### Searching among crystals that contain chlorine for a prescribed minimum direct gap

Which of 8 crystals that contain chlorine has a minimum direct gap of 5.0 eV, within 0.1 eV? We calculate the minimum direct gap one candidate at a time with r2SCAN in GPAW 26.7.0. The structures used here were obtained from an earlier relaxation with rev-vdW-DF2. Each candidate's mean atomic mass, known in advance, is given in the table.

| candidate | mean atomic mass (u) |
|---|---|
| Tl2ICl (Amm2) | 142.78 |
| Ga2AsCl (Pmn2_1) | 62.45 |
| CdCl2 (R-3m) | 61.10 |
| In2ICl (Amm2) | 98.00 |
| ZnCl2 (R-3m) | 45.43 |
| Ga2NCl (Pmn2_1) | 47.23 |
| HgCl2 (R-3m) | 90.50 |
| CdPb2Cl6 (P3m1) | 82.17 |

Prior data on crystals that contain chlorine link a higher mean atomic mass with a smaller minimum direct gap in most cases. This relation directs the search.

The first candidate is Ga2NCl, with a minimum direct gap of 2.1 eV.

The result falls short of the target. We turn to ZnCl2, whose mean atomic mass is lower at 45.43 u, and obtain 5.0 eV.

No further candidates need to be examined, since this crystal meets the tolerance.